Screening single layers for a target effective hole mass

The search looked for an effective hole mass of 1.1 mₑ, within 0.1 mₑ, among 11 single layers. Each candidate was calculated in turn in SIESTA at the vdW-DF-cx level.

Values of minimum direct gap from earlier calculations were available for all candidates and are given below.

| candidate | minimum direct gap (eV) |
|---|---|
| CdCl2 | 4.194 |
| ZrHf2S6 | 1.153 |
| ZrNCl | 2.093 |
| ScHO2 | 4.572 |
| MoTe2 | 1.109 |
| GaSBr | 1.533 |
| MoO3 | 2.363 |
| InTe | 1.703 |
| ZrSn2S6 | 1.294 |
| YCl3 | 4.893 |
| BN | 4.548 |

Earlier results for single layers showed that those with a larger minimum direct gap mostly had a larger effective hole mass, and this guided the choice of candidates.

The calculation for GaSBr, the starting candidate, gave 0.4 mₑ. Since the value fell short of the target, the next candidate was MoO3, with a larger minimum direct gap of 2.363 eV. Its result was 1.2 mₑ. As this crystal met the target of 1.1 mₑ, it was taken as the result of the search.